The question was which of 10 point defects in crystals that contain molybdenum had a change in volume per atom of -0.95 %, within 0.04 %. We calculated the change in volume per atom one candidate at a time, with rev-vdW-DF2 in VASP. We started from earlier results. The table gives the distance to the site's neighbours for each candidate.

```
candidate   crystal structure                                                                defect  mean distance to neighbours (Å)
NbWMo2S8                 Pmm2                                             V-doped, cell of 24 atoms                           2.3718
TiMoSe2S2                P3m1                                             P-doped, cell of 24 atoms                           2.4361
W3MoTe2Se6               P3m1                                                               5.56% P                           2.4080
Mo4Te6SeS                  Pm                                            Fe-doped, cell of 24 atoms                           2.6455
WMoSe4                  P-6m2  Bi-doped, +2.4% biaxial strain in the (0001) plane, cell of 24 atoms                           2.7670
W3MoSe8                 P-6m2                                            Fe-doped, cell of 36 atoms                           2.4540
WMo3Te6Se2              P-6m2                                            Br-doped, cell of 36 atoms                           2.6781
MoTeS                  P6_3mc                                             N-doped, cell of 24 atoms                           2.0016
MoTe2                P6_3/mmc                                                               6.25% I                           2.7723
Nb2WMoS8                 Pmm2                                                                25% Bi                           2.6670
```

Earlier results for point defects in crystals that contain molybdenum showed a pattern. Those with a larger distance to the site's neighbours mostly had a larger change in volume per atom. This guided the choice. The first candidate was Fe-doped Mo4Te6SeS. Its change in volume per atom came out as -0.62 %. The result was above the target. We chose Fe-doped W3MoSe8, whose distance to the site's neighbours was smaller at 2.4540 Å. It gave -0.51 %. Against the rule of thumb, Fe-doped W3MoSe8 took us further from the target. Clearly distance to the site's neighbours was not the only factor. The search continued. Since the last result is too high, the next candidate has a smaller distance to the site's neighbours: V-doped NbWMo2S8, at 2.3718 Å, giving -0.37 %. V-doped NbWMo2S8 moved the result away from the target, contrary to the rule. Other things besides distance to the site's neighbours mattered. The search went on. To bring the value down, I chose N-doped MoTeS, with a smaller distance to the site's neighbours of 2.0016 Å, and it gave -0.93 %. This was the one. It met the target of -0.95 %, and the search ended after four runs.